At which pressure does the lattice parameter c of HfSnS4 (P-4m2) come to 6.7375 Å, within 0.0200 Å? To answer this, MACE-MPA-0 calculations are run in MACE 0.3.16 at several settings. No run can be made at settings other than 0, 1.5, 3 and 6 GPa.

A first run is made at 6 GPa. It gives 6.5506 Å.
Because pressure usually shortens the lattice parameters, and the value so far is too low, the workflow moves to 3 GPa. This run gives 6.7425 Å.
With this result inside the tolerance, the workflow stops, having used two runs in total.
From an interpolation between the calculated runs, the value of exactly 6.7375 Å corresponds to about 3.08 GPa.